Selection of a crystal by Young's modulus from crystals of two elements

We screen 11 crystals of two elements for a Young's modulus of 155.66 GPa, within 10.00 GPa, calculating one candidate after another with optB88-vdW in CP2K 2026.2.

From earlier calculations, the candidates have the following mean nearest-neighbour distances.

| candidate | structure | mean nearest-neighbour distance (Å) |
|---|---|---|
| AlP | zinc blende | 2.38 |
| GeS | Pnma | 2.48 |
| NbC | rock salt | 2.25 |
| ZnS | rock salt | 2.56 |
| CdAg | CsCl type | 2.95 |
| PtS2 | CdI2 type | 2.42 |
| Ge3N4 | Fd-3m | 1.96 |
| NbAs | I4_1md | 2.64 |
| SiGe | Pmm2 | 2.40 |
| Hf2Pd | I4/mmm | 2.89 |
| ZrZn | CsCl type | 2.90 |

Among crystals of two elements, a larger mean nearest-neighbour distance has mostly gone with a lower Young's modulus in earlier results. The search uses this as a guide.

1. The search begins with NbC, at 482.69 GPa.
2. The value is above the target. A candidate with a larger mean nearest-neighbour distance, CdAg at 2.95 Å, gives 40.27 GPa.
3. To raise the result, NbAs is chosen for its smaller mean nearest-neighbour distance of 2.64 Å. It gives 205.00 GPa.
4. The result is too high. Next is Hf2Pd, whose mean nearest-neighbour distance is larger (2.89 Å), giving 150.52 GPa.

This crystal satisfies the target within tolerance and is the one sought.